### Finding the pressure that gives Sb (bcc) a chosen Fermi velocity

This example asks at which pressure the Fermi velocity of Sb (bcc) equals 14.779 ×10⁵ m/s, to within 0.040 ×10⁵ m/s. We answer it by calculations in VASP with MN15-L. These calculations start from structures that had been relaxed with r2SCAN, not with the method used for the values themselves. Calculations are available only at the following settings: 0, 1, 2 and 4 GPa.

The search begins at 0 GPa, where the result is 14.592 ×10⁵ m/s. Since the first run already sat at one end of the range of settings and its value was too low, the remaining candidates all lie on one side of it. Of these, 2 GPa comes next, and it gives 14.992 ×10⁵ m/s. Taking the last two runs and joining them with a straight line, we expect the target at roughly 0.9 GPa. The closest available setting, 1 GPa, gives 14.795 ×10⁵ m/s. The result lies within the tolerance, so no further runs are needed.